# Matching a required density within a set of crystals of three elements

From 13 crystals of three elements, a crystal is to be identified whose density is 11.434 g/cm³, within 0.300 g/cm³. The density is obtained one candidate at a time from r2SCAN calculations in VASP. Already known for all candidates is the mean atomic mass, listed in the table below.

```
candidate,structure,mean atomic mass (u)
Mg3ZnAg2,P6_3/mmc,59
TeSeO4,Ima2,45
Cd2PbSe3,P-3m1,111
BiSbTe3,R3m,143
Ag3Pd3Sn2,Pmm2,110
CsAuI3,I4/mmm,142
BaTiF6,R-3m,37
Zr2HfN3,Immm,67
ScTaN2,P6_3/mmc,63
HfTi3Si4,Pm,54
PdPtSi,I-4m2,110
NbMo3N4,P-6m2,55
La2Ag3Pt3,Amm2,148
```

Among crystals of three elements, a higher mean atomic mass has in earlier results mostly gone with a higher density, and the search is guided accordingly.

1. Starting with TeSeO4, the calculated density is 4.793 g/cm³.
2. Since the value is too low, a candidate with a higher mean atomic mass is chosen, namely La2Ag3Pt3 (148 u). The calculation gives 11.541 g/cm³.

The search is thus complete: this crystal meets the requirement within the tolerance.